Search over biaxial strain in the (0001) plane for a chosen density of In3AsP2 (P3m1)

The target was a density of 5.41 g/cm³ for In3AsP2 (P3m1), within 0.02 g/cm³, reached by varying the biaxial strain in the (0001) plane. The calculations used LDA in GPAW. Runs were possible only at -2, -1, 0, +1 and +2 %.

A first calculation at 0 % returned 5.24 g/cm³.

It is known that stretching a crystal usually lowers its density. Because the current value was too low, -2 % was chosen next. It gave 5.40 g/cm³. As this lay within the tolerance, the search stopped here, having used two runs.